### Finding the biaxial strain in the (0001) plane that gives AlInO3 (R3c) a chosen mean nearest-neighbour distance

For AlInO3 (R3c), we look for the biaxial strain in the (0001) plane that gives a mean nearest-neighbour distance of 1.952 Å, to within 0.002 Å. Each run is a PET-OMAD-S calculation in UPET. The choice is restricted to -1.6, -0.8, 0, +0.8 and +1.6 %, since these are the only settings at which a run can be made.

At 0 %, the starting point, the result is 1.934 Å. So far the value is too low. Physics gives a clear hint here: stretching a crystal usually moves its atoms apart. Following that hint, we move to +0.8 % and obtain 1.942 Å. By a straight-line estimate from the two latest runs, we need about +1.80 %. The closest setting is +1.6 %, which gives 1.951 Å. The run at +1.6 %, with 1.951 Å, meets the target, and we stop after three runs.

The following table summarizes each run described so far, keeping the order in which they were made.

<table>
<tr><th>strain (%)</th><th>mean nearest-neighbour distance (Å)</th></tr>
<tr><td>0</td><td>1.934</td></tr>
<tr><td>0.8</td><td>1.942</td></tr>
<tr><td>1.6</td><td>1.951</td></tr>
</table>